We search 15 crystals that contain niobium for a density of 4.602 g/cm³, within 0.200 g/cm³, calculating one candidate after another with PBE as implemented in VASP.

For guidance, the table below gives the known mean atomic mass of every candidate.

\begin{tabular}{lr}
\hline
candidate & mean atomic mass (u) \\
\hline
TaNbH2O6 (C2/c) & 37 \\
Ta2NbSi6 (C2/m) & 69 \\
HfTaNbN3 (Imm2) & 82 \\
NbAlCoNi (P4mm) & 59 \\
ZrNb2O6 (Immm) & 41 \\
Nb6CN2 (P312) & 66 \\
Nb2CN (Pmm2) & 53 \\
NbTlGeC (R3m) & 95 \\
KNbO3 (C2/m) & 36 \\
NbRuO4 (Cmmm) & 43 \\
ZrHf2Nb2N5 (I4mm) & 70 \\
NbVO4 (I-4m2) & 35 \\
NbBiO4 (Cmmm) & 61 \\
TaNb5CN2 (Cm) & 76 \\
Zr2NbCN2 (P3m1) & 53 \\
\hline
\end{tabular}

Among crystals that contain niobium, earlier results indicate that the mean atomic mass and the density tend to rise together. This is used to guide the choice.

Our first calculation, for ZrHf2Nb2N5, yields 10.242 g/cm³. That is too high, so we turn to a crystal with a lower mean atomic mass: NbVO4, whose mean atomic mass is 35 u. It gives 4.647 g/cm³. That makes it the crystal the search was after, and it ends after two runs.